There are 12 crystals of space group R-3m that contain oxygen to choose from. We look for one with a bulk modulus of 68.0 GPa, within 6.0 GPa. The bulk modulus is calculated with MACE-MPA-0 in MACE, one candidate at a time. For each candidate, the formation energy is already known from previous calculations. The table collects them.

| candidate | formation energy (eV/atom) |
|---|---|
| RbLi6BiO6 | -1.794 |
| Mg4CdO5 | -2.466 |
| LiAsO2 | -1.312 |
| Zr2Hf2GeO10 | -3.077 |
| YSb5O12 | -1.853 |
| NaCu3O2 | -0.729 |
| Hf8B3NO4 | -1.820 |
| NaPd2O3 | -0.892 |
| NaLi6BiO6 | -1.768 |
| Ca3ZnO4 | -2.653 |
| Zr2Hf2SnO10 | -3.161 |
| Ti2CO | -1.879 |

For crystals of space group R-3m that contain oxygen, earlier results link two properties. A higher formation energy mostly comes with a lower bulk modulus. We pick candidates with this in mind.

1. We start with Zr2Hf2GeO10. The result is 232.3 GPa.
2. This is too high. So we pick a crystal with a higher formation energy: LiAsO2, with -1.312 eV/atom. It gives 69.8 GPa.

This is the crystal we were looking for. The search stops here.